For Al3As2P (Imm2), the strain along [010] under uniaxial stress was sought at which the minimum direct gap equalled 1.427 eV to within 0.005 eV. All runs used PBEsol+SOC in GPAW. All calculations used structures previously relaxed at the PBEsol level. Runs were restricted to -2, -1, 0, +1 and +2 %.

A first calculation at 0 % returned 1.456 eV. The result exceeded the target, and a single run did not show which way to go. A second run at -2 % gave 1.485 eV. A straight line through the last two runs reached the target at about +2.0 %. The nearest available setting was +2 %, which gave 1.385 eV. The runs at 0 % and +2 % fell on either side of the target. The intermediate setting +1 % gave 1.426 eV. This was within the tolerance, and the search ended after four runs.